The search concerns BaCaTi2O6 (P4/mmm): which biaxial strain in the (001) plane gives a minimum direct gap of 2.048 eV, within 0.008 eV? It is carried out with LDA in Quantum ESPRESSO 7.5. The geometries used here come from an earlier relaxation with PBEsol. Runs can be performed at the following settings only: -1.5, 0, +1.5 and +3 %.

At 0 %, the first result is 2.028 eV. The value is too low, and the direction to go is not yet clear. A second run at +1.5 % gives 1.976 eV.

The last change moved away from the target, so the other side is tried: at -1.5 %, 2.070 eV is obtained. No available setting satisfies the tolerance. -1.5 % and 0 % are neighbours whose results enclose 2.048 eV, but neither is close enough. 0 % is the closest, with 2.028 eV. Linear interpolation between them gives about -0.7 %.